# Finding the strain along [001] under uniaxial stress at which Mn3ZnF8 (P-42m) reaches a target transverse strain

Target: a transverse strain of 0.40 % for Mn3ZnF8 (P-42m), with a tolerance of 0.08 %. We vary the strain along [001] under uniaxial stress and calculate each case with PBEsol in GPAW. Only -2.4, -1.2, +1.2 and +2.4 % are possible settings for a run here.

At +2.4 % the result is -0.73 %.

We are too low at the moment. We know that a crystal that is stretched in one direction usually shrinks across it. That points to -1.2 %, which gives 0.38 %. This is close enough to 0.40 %, within the tolerance. The search ends after two runs.